## Determination of the pressure at which InCuO2 (P6_3/mmc) attains a specified lattice parameter a

Calculations with LDA, carried out in SIESTA, were used to determine the pressure at which the lattice parameter a of InCuO2 (P6_3/mmc) equals 3.249 Å within 0.004 Å. Results exist for the settings 0, 2, 4 and 8 GPa only. Intermediate settings were not computed.

At 0 GPa, the initial calculation yields 3.274 Å.

As pressure usually shortens the lattice parameters, and the value obtained so far was too high, the search continued with 2 GPa. The result was 3.251 Å. With this result the target of 3.249 Å is met within the tolerance, and the search ends.